Mean nearest-neighbour distance of Bi3Sb3Se4S2 (P3m1) as a function of pressure

This section determines, by r2SCAN+D3(BJ) calculations in VASP 6.6.1, the pressure for which the mean nearest-neighbour distance of Bi3Sb3Se4S2 (P3m1) is 2.8026 Å, within 0.0020 Å. Results may be obtained at 0, 1.5, 3 and 4.5 GPa, but not at intermediate or other settings.

The search begins at 3 GPa, where the result is 2.8139 Å. At this stage the result was too high. It is known that pressure usually brings the atoms closer together. Accordingly, the search moved to 4.5 GPa, where the calculated value was 2.8029 Å. As this is within the tolerance of the target value, no further runs were made. The search required two runs.